The aim is to find the biaxial strain in the (010) plane at which the effective electron mass of MgHfSi2O7 (C2) reaches 0.515 mₑ, within 0.010 mₑ. Calculations with PBEsol in SIESTA are used to answer this. The geometries come from an earlier relaxation with PBE. Calculations are available only at -2.4, -1.2, 0, +1.2 and +2.4 %, so the question can be answered only for these settings.

At 0 %, the initial calculation yields 0.629 mₑ.

A second run at −1.2 % serves to find the direction, as the first value is too high. This run yields 0.695 mₑ.

A linear estimate based on the last two results gives about +2.1 %. At +2.4 %, the nearest available setting, the value is 0.511 mₑ.

With this value inside the tolerance, no further runs are needed.